The aim is to find the biaxial strain in the (0001) plane at which the density of Ca5ZnO6 (P-6m2) reaches 3.19 g/cm³, to within 0.01 g/cm³. The density is calculated with PET-OMat-S in UPET 0.3.1. Calculations are available only at the following settings: -1.5, 0, +1.5 and +3 %.

At +1.5 %, the first run yields 3.06 g/cm³. The next run uses 0 % and gives 3.12 g/cm³. This choice follows from the value so far being too low, since stretching a crystal usually lowers its density. Drawing a straight line through the last two results gives about −1.7 % for the target. The run is made at −1.5 %, the nearest available setting, and yields 3.19 g/cm³. This is within the tolerance, and the search ends after three runs.